A crystal with a defect formation energy of 2.37 eV, within a tolerance of 0.30 eV, is sought among 10 germanium vacancies in crystals that contain germanium. Calculations are performed one crystal at a time, with MACE-MPA-0 in MACE 0.3.16.

Values of outward shift of the neighbours from earlier calculations are given for all candidates in the following table.

| candidate | crystal structure | defect | mean outward shift of neighbours (Å) |
|---|---|---|---|
| Si2GeN4 | Pm | Ge vacancy (site 2 of 2), cell of 27 atoms | 0.02 |
| SiGe3 | P3m1 | Ge vacancy (site 5 of 6), cell of 31 atoms | -0.29 |
| Ge6Te5Se | Cm | Ge vacancy (site 2 of 6), cell of 35 atoms | 0.01 |
| Zn2GeSnO6 | R3 | Ge vacancy, cell of 39 atoms | 0.18 |
| SiGe7 | P-43m | Ge vacancy (next to 4 Ge), cell of 63 atoms | -0.34 |
| GaFe3Ge2 | P6/mmm | Ge vacancy, cell of 35 atoms | 0.00 |
| CaBe2Ge2 | P4/nmm | Ge vacancy (5-fold site), cell of 29 atoms | 0.09 |
| Si3Ge2C | P3m1 | Ge vacancy (site 2 of 2), cell of 23 atoms | -0.35 |
| Ge2SiN4 | P2_1/m | Ge vacancy (site 2 of 2), cell of 27 atoms | -0.01 |
| SiGe3Sn2N8 | R3m | Ge vacancy, cell of 27 atoms | 0.21 |

In earlier results for germanium vacancies in crystals that contain germanium, the outward shift of the neighbours and the defect formation energy mostly rise together: a larger outward shift of the neighbours goes with a higher defect formation energy. This trend is used in selecting the next candidate. Starting with the Ge vacancy in SiGe3Sn2N8, a value of 5.93 eV was obtained. Since the value was above the target, the Ge vacancy in Ge6Te5Se was tried next, with a smaller outward shift of the neighbours of 0.01 Å. The result was 0.07 eV. A linear estimate from the last two points places the target near an outward shift of the neighbours of 0.09 Å. The closest remaining candidate is the Ge vacancy in CaBe2Ge2, at 0.09 Å, which yielded 2.50 eV. The target of 2.37 eV is thereby met within the tolerance, and this crystal is identified as the one sought.